The aim is to find which of 10 crystals of space group Pm has a formation energy of -1.097 eV/atom, to within 0.030 eV/atom. The formation energy is calculated for one candidate at a time with PBE+D3(BJ) in VASP. Earlier calculations give the following volume per atom for the candidates:

```
candidate      volume per atom (Å³)
HfSn3Se4S4                    23.96
Bi2Sb2TeSe5                   28.14
W4Te3S5                       19.97
ScNbP2Cl2                     18.08
BiSb6AsSe12                   26.02
Bi4Sb4TeSe5S6                 26.32
TaMo3Te3S5                    20.03
ZrTiSe2S2                     21.19
HfSn3Se3S5                    23.63
W3SnTe5Se3                    23.99
```

The choice is guided by earlier results for crystals of space group Pm: in these, the formation energy is mostly higher where the volume per atom is larger.

The first calculation, for BiSb6AsSe12, gives a formation energy of -0.267 eV/atom.

As the result is too high, the search moves to a smaller volume per atom, choosing W4Te3S5 (19.97 Å³). This gives -0.559 eV/atom.

This is too high, so a crystal with a smaller volume per atom is tried next: ScNbP2Cl2, whose volume per atom is 18.08 Å³. It gives -1.093 eV/atom.

That matches the target of -1.097 eV/atom, and the search stops after three runs.